Search over 13 films with (11-20) faces for an ionisation energy of 5.19 eV within 0.10 eV. Method: PBE in Quantum ESPRESSO, one candidate per run.

Earlier calculations give the band gap of each candidate:

| candidate | crystal structure | film | band gap (eV) |
|---|---|---|---|
| BaHfBiSb(11-20) | R3m | 4.4 Å | 0.8 |
| Mg3ZnO4(11-20) | P3m1 | 8.2 Å | 2.3 |
| Al3In2Sb4As(11-20) | R3m | 8.9 Å | 0.9 |
| Na3Li3Bi2(11-20) | P-6m2 | 13.0 Å | 0.2 |
| AlB2SbP2(11-20) | P3m1 | 7.2 Å | 0.4 |
| Sc2CS(11-20) | P3m1 | 5.7 Å | 1.0 |
| LaGaO3(11-20) | R-3c | 11.2 Å | 2.6 |
| Al2InSb3(11-20) | P3m1 | 4.5 Å | 1.3 |
| PdPtTe2(11-20) | R3m | 4.0 Å | 0.2 |
| MgHgS2(11-20) | R3m | 4.1 Å | 2.5 |
| Ga4InAs5(11-20) | R3m | 4.1 Å | 1.5 |
| SrCaTeS(11-20) | R3m | 6.6 Å | 1.3 |
| Al3GaSb2P2(11-20) | R3m | 6.2 Å | 0.2 |

For films with (11-20) faces, earlier results link a larger band gap mostly to a higher ionisation energy. The next candidate is picked accordingly.

The first candidate is Mg3ZnO4(11-20), with an ionisation energy of 5.44 eV. The result is too high. Ga4InAs5(11-20), with the smaller band gap of 1.5 eV, follows and gives 5.21 eV. This crystal is therefore the answer, found after two runs.